Using MACE with MACE-MPA-0+D3(BJ), we go through 10 crystals of four elements, one at a time, to find a volume per atom of 19.95 Å³ within 0.30 Å³.

For every candidate, the mean atomic mass is already known and listed here.

```
candidate          mean atomic mass (u)
Y2Sc3GaN6 (Cm)                     38.9
LuScBr2O2 (P4mm)                   68.6
GaIn5As2P4 (P1)                    76.5
BaSrTi2O6 (P4mm)                   41.7
CuPH2O2 (C2/m)                     21.4
Sc2AlInO6 (P-6m2)                  32.8
GaInAsN (Cm)                       68.4
Y2Sc3InN6 (Cm)                     42.6
NaZr2BiO6 (P4mm)                   51.0
ZnCdSnO4 (Pmma)                    51.5
```

Among crystals of four elements, a higher mean atomic mass has mostly gone with a larger volume per atom in earlier results, which helps us decide what to try. We start with GaIn5As2P4, whose volume per atom comes out as 25.70 Å³. That is too high, so the next candidate should have a lower mean atomic mass: ZnCdSnO4, with 51.5 u. It gives 13.10 Å³. From a straight line through the last two points, the target should sit at a mean atomic mass of about 65.1 u. GaInAsN, at 68.4 u, is the closest one left and gives 19.98 Å³. With this result within the tolerance, we have found our crystal after three runs in total.